A band gap of 1.6 eV is wanted, within 0.1 eV. The candidates are 12 crystals that contain sulfur. Each is calculated in turn, with PBEsol in VASP 6.6.1. Values of formation energy from earlier calculations are available for all candidates. They are shown here.

```
candidate,structure,formation energy (eV/atom)
Pb2SO,R-3m,-0.7308
TiS2,Fd-3m,-1.3354
Rb4WS4,P-43m,-0.7673
Na2BeSnS4,I-4,-0.8930
Mg4Ta2S9,P-3c1,-1.1482
Re3WTe4S4,R3m,-0.4507
Mg2HgSeS2,Imm2,-0.9592
TiSnS4,I-4,-0.6680
ZnSO4,F-43m,-1.4535
Ca2Zn2S3O,Pmm2,-1.4388
Mg5ZnSeS5,P2,-1.2688
Ti2NbMoS8,C2/m,-1.0834
```

For crystals that contain sulfur, earlier results indicate that a higher formation energy mostly goes with a smaller band gap. The candidates are chosen with this in mind.

The first choice is Re3WTe4S4, with a result of 0.0 eV. The value is too low. The next candidate, Rb4WS4, has a lower formation energy (-0.7673 eV/atom). For it, 0.0 eV is obtained. This is too low. So a crystal with a lower formation energy is taken next: Mg4Ta2S9, with -1.1482 eV/atom. It gives 1.0 eV. A straight line through the last two results puts the target at a formation energy of about -1.3767 eV/atom. Of the crystals left, TiS2 comes nearest, with -1.3354 eV/atom. It gives 0.0 eV. For TiS2, the value moved the wrong way. The formation energy is therefore not the only factor. The search goes on. To bring the value up, we move to a lower formation energy and take ZnSO4, at -1.4535 eV/atom. The calculation gives 4.5 eV. From a straight line through the last two results, about -1.3774 eV/atom is expected for the formation energy. Ca2Zn2S3O is nearest among those left, with -1.4388 eV/atom. It gives 1.6 eV. The crystal sought has therefore been found.